This search looks for the biaxial strain in the (0001) plane that gives Cr3FeO6 (R3) a volume per atom of 9.419 Å³, within 0.020 Å³. All runs use rigid-ion Morse in LAMMPS. Runs can only be done at the following settings: -3, -2, -1 and 0 %.

The first run, at 0 %, gives 9.745 Å³.
Running -2 % next gives 9.536 Å³. The choice of side comes from the fact that stretching a crystal usually gives it more volume, and the value before it was too high.
From a straight line through the last two points, the target should be at roughly -3.1 %. At -3 %, the nearest setting, we get 9.428 Å³.
This is close enough to the target of 9.419 Å³, which ends the search after three runs.